## Target electron affinity among films with (010) faces

We want to find, among 10 films with (010) faces, one with an electron affinity of 5.08 eV, give or take 0.10 eV. Candidates are calculated one after another with SCAN in VASP. Before these calculations, all structures had been relaxed using PBEsol. From previous calculations, the band gap of each candidate is as follows.

```json
[
  {"candidate": "HfO2(010)", "crystal structure": "P2_1/c", "film": "7.8 Å", "band gap (eV)": 2.29},
  {"candidate": "Al2In3SbP4(010)", "crystal structure": "Cm", "film": "6.2 Å", "band gap (eV)": 0.72},
  {"candidate": "AlGa2In2As5(010)", "crystal structure": "Cm", "film": "8.2 Å", "band gap (eV)": 1.35},
  {"candidate": "Mg2SeS(010)", "crystal structure": "Pmmn", "film": "21.3 Å", "band gap (eV)": 2.52},
  {"candidate": "GeSnN2(010)", "crystal structure": "Ima2", "film": "11.5 Å", "band gap (eV)": 0.75},
  {"candidate": "Sn2Pb3Te3Se2(010)", "crystal structure": "Imm2", "film": "12.5 Å", "band gap (eV)": 0.64},
  {"candidate": "CsI3(010)", "crystal structure": "Pnma", "film": "13.6 Å", "band gap (eV)": 2.11},
  {"candidate": "Cd2SnO4(010)", "crystal structure": "–", "film": "10 Å, Cd at the surface", "band gap (eV)": 1.06},
  {"candidate": "Sc3AlN4(010)", "crystal structure": "P2_1/m", "film": "6.2 Å", "band gap (eV)": 1.49},
  {"candidate": "GaInN2(010)", "crystal structure": "Cm", "film": "8.4 Å", "band gap (eV)": 1.02}
]
```

The choice is guided by earlier results for films with (010) faces, in which candidates with a larger band gap mostly have a smaller electron affinity.

A first calculation, for Mg2SeS(010), yields an electron affinity of 2.69 eV. Since the value is too low, a crystal with a smaller band gap comes next. That is Cd2SnO4(010), at 1.06 eV, and it yields 5.10 eV. The result meets the target of 5.08 eV, so this is the crystal we wanted.